Calculations with PBEsol in GPAW, done one candidate at a time, are used to find which of 9 crystals of space group Ima2 that contain arsenic has a lattice parameter a of 7.21 Å within 0.05 Å. Below, the candidates appear with their mean atomic mass, which is known in advance.

```
candidate	mean atomic mass (u)
GaAlAs2	61.64
In2AsP	83.88
GaB3SbAs3	56.08
Al3GaSbAs3	62.15
Cs2SiAsP	79.96
Al3InSbAs3	67.79
In2SbAs	106.58
Al3BSbAs3	54.79
Al2AsP	39.96
```

In earlier results for crystals of space group Ima2 that contain arsenic, crystals whose mean atomic mass is higher mostly had a larger lattice parameter a. The search follows this rule within the family.

The first candidate is In2AsP, with a lattice parameter a of 8.45 Å.

Too high a value calls for a lower mean atomic mass. The candidate GaB3SbAs3, with 56.08 u, is calculated next and gives 7.22 Å.

This is the crystal the search was looking for, found after two runs.